Screening crystals of space group Pmm2 that contain oxygen by their maximum zone-centre phonon frequency without LO shift

Our question is which of 10 crystals of space group Pmm2 that contain oxygen has a maximum zone-centre phonon frequency without LO shift equal to 781.9 cm⁻¹, within a tolerance of 4.0 cm⁻¹. We answer it by calculating one candidate at a time, with PBEsol in the unnamed code.

Before we begin, it is helpful to see the mean nearest-neighbour distance of each candidate. The values in the table come from earlier calculations.

| candidate | mean nearest-neighbour distance (Å) |
|---|---|
| K2NbBiO6 | 2.15 |
| K2NbSbO6 | 2.13 |
| ZrTiPb2O6 | 2.03 |
| BaZr2GeO6 | 2.12 |
| HfTi2WO8 | 1.88 |
| RbYSeO | 2.46 |
| ZrTiGePbO6 | 1.99 |
| ZrHfPb2O6 | 2.13 |
| SrHfTiPbO6 | 2.05 |
| Sr2ScNbO6 | 2.09 |

Earlier results for crystals of space group Pmm2 that contain oxygen show that those with a larger mean nearest-neighbour distance mostly have a lower maximum zone-centre phonon frequency without LO shift. We use this trend to guide our choice.

A first calculation is made for SrHfTiPbO6. The result is 794.3 cm⁻¹.

The result lies above the target. We therefore turn to Sr2ScNbO6, which has a larger mean nearest-neighbour distance of 2.09 Å, and obtain 782.2 cm⁻¹.

This crystal therefore meets the target of 781.9 cm⁻¹, and the search is complete. It took two runs.